In this example we have 15 crystals that contain indium and want to find one whose maximum zone-centre phonon frequency without LO shift is 601.77 cm⁻¹, within 20.00 cm⁻¹. The maximum zone-centre phonon frequency without LO shift is calculated for one candidate at a time, using SevenNet-0 in SevenNet 0.13.0.

For each candidate we also know the mean nearest-neighbour distance from previous calculations. These values are collected in the following table.

```
candidate          structure  mean nearest-neighbour distance (Å)
ScAlIn2O6              P-6m2                                 2.02
In2Pd3Bi2               C2/m                                 2.80
Ga5InAs6                  R3                                 2.51
Al3InSb2P2               R3m                                 2.49
ScAl2InO6              P-3m1                                 1.94
AlInPd          half-Heusler                                 2.69
YScInN3                 P3m1                                 2.33
GaInSb2                 P3m1                                 2.75
In2Se2S                   Cm                                 2.57
K2In2TeSO2              Pmm2                                 2.41
InFeO3      cubic perovskite                                 2.08
AlIn6As7               I-4m2                                 2.64
In5BN6                  P3m1                                 2.03
Cs2InAuBr6             Fm-3m                                 3.01
NbInSn2O6               Amm2                                 2.02
```

A helpful pattern comes from earlier results for crystals that contain indium: when the mean nearest-neighbour distance is larger, the maximum zone-centre phonon frequency without LO shift is mostly lower. We use this to decide where to look. The first candidate is Cs2InAuBr6, and the calculation gives a maximum zone-centre phonon frequency without LO shift of 137.81 cm⁻¹. Since the result is too low, the next candidate should have a smaller mean nearest-neighbour distance. Al3InSb2P2, at 2.49 Å, gives 423.86 cm⁻¹. A linear estimate from the last two results gives a mean nearest-neighbour distance of about 2.17 Å. The closest remaining candidate is InFeO3, at 2.08 Å. The result is 596.58 cm⁻¹. That is close enough to 601.77 cm⁻¹, which makes this crystal the one we wanted. We needed three runs to find it.